The question considered here is which biaxial strain in the (001) plane gives AlInAs2 (P-4m2) a volume per atom of 24.517 Å³, to within 0.040 Å³. It is answered with PBEsol calculations carried out in VASP. The set of settings at which calculations were possible is limited to -3.6, -2.4, -1.2 and 0 %.

The first calculation, at 0 %, gives 25.388 Å³. Given that the present result is too high, and given that stretching a crystal usually gives it more volume, the appropriate next setting is −1.2 %. It gives 25.105 Å³. A straight line through the last two results reaches the target at about −3.7 %. The nearest available setting is −3.6 %, which gives 24.492 Å³. This value meets the target of 24.517 Å³ within the tolerance, so no further runs are required.

The complete sequence of runs is given in the table that follows, beginning with the earliest.

```
strain (%)  volume per atom (Å³)
0                         25.388
−1.2                      25.105
−3.6                      24.492
```